Which of 16 crystals that contain germanium has a maximum zone-centre phonon frequency without LO shift of 606.7 cm⁻¹, within 30.0 cm⁻¹? We calculate the maximum zone-centre phonon frequency without LO shift one candidate at a time with SevenNet-l3i5+D3(BJ) in SevenNet 0.13.0. The table below lists the mean nearest-neighbour distance for each candidate, taken from earlier calculations.

```
candidate	structure	mean nearest-neighbour distance (Å)
Si4GeSnN8	Pm	1.7639
Rb2PtGe2	P-3m1	2.7314
Na2GeO2	P2_12_12_1	2.0405
K2Na2GeSe4	Fddd	2.6778
GeO2	rutile	1.8945
GeSnBi4Te8	Cm	3.0322
HfSi4GeN8	Pm	1.7600
Sc2ZrGeO7	Cmc2_1	1.9540
Mg2GeSnO6	Cc	1.8787
Zr2GeO6	P-3m1	2.1114
In2SiGeO7	Cm	1.7675
HfGe5N8	I-4	1.8608
Si2GePbO8	C2	1.6861
SiGeSn2O8	Cmmm	1.8690
Li8GeO6	R-3	1.9097
Mg2GeSnO6	R3	1.9636
```

The choice is guided by earlier results for crystals that contain germanium, where a larger mean nearest-neighbour distance mostly went along with a lower maximum zone-centre phonon frequency without LO shift.

1. First up is Mg2GeSnO6 (R3), which gives 698.1 cm⁻¹.
2. That result is too high, so a crystal with a larger mean nearest-neighbour distance comes next: Zr2GeO6, whose mean nearest-neighbour distance is 2.1114 Å. It gives 604.3 cm⁻¹.

This is the crystal we were looking for, so the search ends here.